Task: determine the strain along [110] under uniaxial stress for which the volume per atom of Ba2HfTiO6 (P4/mmm) equals 13.46 Å³ to within 0.01 Å³, using PBEsol calculations in VASP. The runs are restricted to -3, -2, -1 and 0 %, and no other settings are available.

Run 1 at -3 %: 13.32 Å³. So far the result is too low, and stretching a crystal usually gives it more volume. This points to -1 %, where we obtain 13.46 Å³. That lies within the tolerance, and the search is complete after two runs.